## On the pressure at which Si3N4 (I-43d) attains a prescribed lattice parameter a

To find the pressure that brings the lattice parameter a of Si3N4 (I-43d) to 6.473 Å within 0.003 Å, a series of vdW-DF-cx calculations was run in SIESTA. Calculations are, however, available only at 0, 2, 4, 6 and 8 GPa, so the answer must be drawn from these settings alone.

The first run, at 0 GPa, gives 6.491 Å.

It is known that pressure usually shortens the lattice parameters. As the result obtained so far is too high, the search moves accordingly to 2 GPa, where the value is 6.473 Å.

The target of 6.473 Å is thereby met to within the tolerance, and the search stops here.